Which of these 12 crystals that contain tin reaches a formation energy of -1.53 eV/atom, within 0.09 eV/atom? Candidates are calculated singly with MACE-MPA-0 in MACE 0.3.16.

Start from volume per atom, known for each candidate from earlier calculations.

```
candidate   structure  volume per atom (Å³)
In5Sn             R32                  27.4
Si5Sn3            R3m                  25.7
ZnSn3S4          R-3m                  22.8
SiSn2C             Cm                  20.1
Au3Pd5Sn8          Pm                  21.9
AgPd2Sn       Heusler                  17.3
SnPb3Te3S      P4/mmm                  33.1
SnSiO4           Fmmm                  23.3
Cu2PdSn        P2_1/m                  15.1
Si2SnCO8         Immm                   9.2
SnSiO4           Pnc2                  10.2
RbSn2P3O12        R-3                  14.1
```

Earlier results for crystals that contain tin show that a larger volume per atom mostly goes with a higher formation energy. This guides the choice.

1. Calculating ZnSn3S4 first yields a formation energy of -0.39 eV/atom.
2. To bring the value down, we choose a smaller volume per atom. Cu2PdSn has 15.1 Å³ and gives -0.20 eV/atom.
3. The result for Cu2PdSn moved away from the target, against the rule of thumb, so volume per atom is not all that counts. The search goes on. To bring the value down, we choose a smaller volume per atom. Si2SnCO8 has 9.2 Å³ and gives -1.51 eV/atom.

Its value matches -1.53 eV/atom within the tolerance, so this is the crystal looked for.